Task: which of 13 crystals that contain sulfur has an effective hole mass of 0.13 mₑ, within 0.02 mₑ? We calculate the effective hole mass with r2SCAN in VASP, one candidate at a time. Earlier calculations give the band gap of each candidate. The table lists them.

```
candidate	structure	band gap (eV)
Cd5HgS6	Cm	1.19
SnS	Cmcm	0.46
Mg2Cd3Hg3S8	P222	1.32
HfSnS4	C2/c	1.21
CdZnS2	Ima2	1.90
Zr2SN2	P-3m1	0.90
ZnAg2GeS4	I-42m	1.00
Sn2Pb3Se3S2	Cm	0.40
SnSeS	I2_12_12_1	2.01
MgCd5S6	P31m	1.97
Ga2CS	P3m1	1.54
MgCd2Hg3S6	P3m1	0.59
Ge4SnTe2S3	R3m	0.48
```

Among crystals that contain sulfur, the effective hole mass is mostly larger where the band gap is larger. This is known from earlier results. We choose candidates with it in mind. The first candidate is Zr2SN2. The calculation gives 0.46 mₑ. The result is too high, so we go to a smaller band gap. The next candidate is Sn2Pb3Se3S2 (band gap 0.40 eV). We get 0.12 mₑ. The search ends here, after two runs. This is the crystal we looked for.